# Matching the mean nearest-neighbour distance of Cu (hcp) to a goal through the thickness of a film with (0001) faces

The question here is at which thickness of a film with (0001) faces the mean nearest-neighbour distance of Cu (hcp) reaches 2.5301 Å, within 0.0010 Å. We answer it with EAM calculations in LAMMPS. The available settings are limited to 4.1, 6.2, 8.2 and 10.3 Å.

At 4.1 Å, the first calculation yields 2.5077 Å. The value from the first run, made at one end of the range of settings, is too low. The remaining candidates all lie on one side of it. Taking 6.2 Å next, we get 2.5231 Å. The last step went the right way but not far enough, so we go on to 8.2 Å. It gives 2.5256 Å. Still short of the target, though closer. Going further, to 10.3 Å, we obtain 2.5303 Å. That is within the tolerance, so the search ends here.